A mean nearest-neighbour distance of 1.69 Å, within 0.02 Å, is to be found among 10 crystals of space group P-4m2. Calculations with LDA in SIESTA 5.4.2 are carried out for one candidate at a time. Values of the mean atomic mass, known beforehand for every candidate, are collected in the following table.

```
candidate,mean atomic mass (u)
YGaN2,46.66
InAuSe2,117.43
FeCoTe2,92.49
ZrHfO4,55.62
Si7Ge,33.65
Al2Ni2CuPt,71.66
AlTlSb2,118.72
SnPbC2,87.48
SiC3,16.03
Ge3C,57.48
```

The choice is guided by a trend seen in earlier results for crystals of space group P-4m2: among them, a higher mean atomic mass mostly goes with a larger mean nearest-neighbour distance.

The search begins with FeCoTe2, and its mean nearest-neighbour distance is found to be 2.45 Å. This result is too high, so a crystal with a lower mean atomic mass is taken next: SiC3, with a mean atomic mass of 16.03 u. It gives 1.68 Å. This crystal meets the target of 1.69 Å within the tolerance and is thus the one that was sought. The search required two runs.